The question for VCuI2F (P2/m) is at which pressure its lattice parameter b reaches 7.229 Å, within 0.030 Å. I am answering it with PBEsol calculations in the unnamed plane-wave code. I can only run calculations at the following settings: 0, 1.5, 3 and 6 GPa.

At 0 GPa I get 7.521 Å. The value so far was too high. Since pressure usually shortens the lattice parameters, I moved to 1.5 GPa, on the side this points to, and obtained 7.426 Å. A straight line through the last two runs reaches the target at about 4.6 GPa. The nearest available setting is 6 GPa, which gives 7.170 Å. Between 1.5 GPa and 6 GPa the value must pass the target, so I calculated at 3 GPa next and got 7.329 Å. I found no setting that works. The target of 7.229 Å falls between the results for 3 GPa and 6 GPa, and there is no available setting between these two. Both results miss the tolerance. The closest is 6 GPa, at 7.170 Å. Interpolating linearly, I estimate that the target would be reached at about 4.9 GPa.